Aim: the share of Sc replaced by Al that brings the band gap of Sc3InN4 (C2/m) to 3.13 eV, within 0.10 eV. Method: revTPSS in VASP. I took the crystal structures from a previous relaxation with PBE. My calculations are restricted to the settings 0, 33.3, 66.7 and 100 %, so I cannot evaluate any value in between.

Run 1 is at 33.3 %. It gives 1.33 eV.

Too low so far. Since a single point does not tell me the direction, I run at 100 % as well and obtain 3.08 eV.

That meets the target of 3.13 eV within the tolerance, and the search ends after two runs.